The target is a formation energy of −0.58 eV/atom, within 0.05 eV/atom. The candidates are 9 crystals that contain strontium. Each is calculated in turn with SevenNet-l3i5 in SevenNet. Each candidate's volume per atom was calculated before. The values are listed here.

| candidate | structure | volume per atom (Å³) |
|---|---|---|
| Sr2NbPbO6 | P4/mmm | 15.2 |
| SrNbO3 | Imma | 13.6 |
| Sr2TiSnO6 | P4/mcc | 13.0 |
| SrCaTi2O6 | Amm2 | 12.2 |
| SrZnPt | Ima2 | 22.6 |
| BaSr2Zr3O9 | P-3m1 | 15.0 |
| Sr2NF | Fd-3m | 19.3 |
| Sr2ZrTiO6 | I4/m | 13.3 |
| SrAl2SnO6 | P4/mmm | 10.7 |

For crystals that contain strontium, volumes per atom and formation energies mostly rise together in earlier results. So a larger volume per atom points to a higher formation energy. The choice follows this rule.

First candidate: Sr2NF, with a formation energy of −1.90 eV/atom. The result lies below the target. So we move to a larger volume per atom. SrZnPt, with 22.6 Å³, gives −0.59 eV/atom. The result meets −0.58 eV/atom. So this crystal is the answer.